This memo sets out a search for the pressure giving Al2CdS4 (I-4) a lattice parameter a of 5.53 Å within 0.01 Å, using PBE calculations in GPAW 26.7.0. For this study, calculations are possible at 0, 2, 4 and 6 GPa and at no other setting.

We began at 0 GPa, which gives 5.63 Å.

With the current result too high, the search moves to 4 GPa, because pressure usually shortens the lattice parameters. The new value is 5.46 Å.

Drawing a straight line through the two most recent results puts the target near 2.4 GPa. At 2 GPa, the closest available setting, the result is 5.53 Å.

The value falls within tolerance, which concludes the search after three runs.